I searched 10 crystals that contain sulfur for a minimum direct gap of 1.554 eV within 0.050 eV. The minimum direct gap of each candidate was computed individually with PBEsol+SOC in VASP. The geometry of each crystal comes from a prior relaxation with PBEsol.

Below, each candidate is listed with its mean atomic mass, which is already known.

```
candidate         mean atomic mass (u)
Al4TeSeS2 (Pm)                    47.3
Mg3HgSeS3 (P3m1)                  56.1
Mg4Se3S (P-43m)                   45.8
PtS (P4_2/mmc)                   113.6
In4TeSeS2 (Pm)                    91.2
Cd3HgSeS3 (P3m1)                  89.1
Zr2HfGeS8 (C222)                  57.5
Ga4TeSeS2 (Pm)                    68.7
HgPbSeS (P3m1)                   129.7
Zn3HgSeS3 (P3m1)                  71.5
```

Earlier results show a tendency among crystals that contain sulfur: a higher mean atomic mass mostly goes with a smaller minimum direct gap. This served as a guide for the choice.

A first calculation for Zn3HgSeS3 gave 0.791 eV.

With the result too low, a lower mean atomic mass was called for, and Mg4Se3S (45.8 u) came next, giving 2.500 eV.

From the last two results, a linear estimate pointed to a mean atomic mass of about 60.0 u. Among the remaining candidates, Zr2HfGeS8 was closest, with 57.5 u, and its result was 0.518 eV.

I estimated the required mean atomic mass at about 51.4 u with a straight line through the last two points. Al4TeSeS2, at 47.3 u, was the closest match left and gave 1.558 eV.

This crystal is the one that was sought, and the search ended after four runs.